# Selecting among crystals that contain boron by minimum direct gap

To find a crystal with a minimum direct gap of 2.22 eV within 0.10 eV among 10 crystals that contain boron, candidates are calculated one after another with rSCAN in GPAW. For each candidate, the formation energy is known from earlier calculations and appears in the following table.

```
candidate     structure  formation energy (eV/atom)
GaBSbP             P3m1                       -0.09
InBSbP             P3m1                        0.05
SrAl2B2Se7          R32                       -0.75
AlBPN              P3m1                       -0.88
GaBP2               R3m                       -0.21
BP          zinc blende                       -0.49
GaBPN              P3m1                       -0.50
SrAl2B2S7           R32                       -1.07
SrAl2B2O7           R32                       -3.06
AlBSbP             P3m1                       -0.17
```

Earlier results for crystals that contain boron show that those with a higher formation energy mostly have a smaller minimum direct gap, and this guides the choice of candidates.

The search opens with GaBP2, at 1.42 eV.

A value that is too low calls for a lower formation energy, so SrAl2B2Se7, whose formation energy is -0.75 eV/atom, is calculated next, giving 2.28 eV.

The search therefore ends here, with this crystal as the one sought.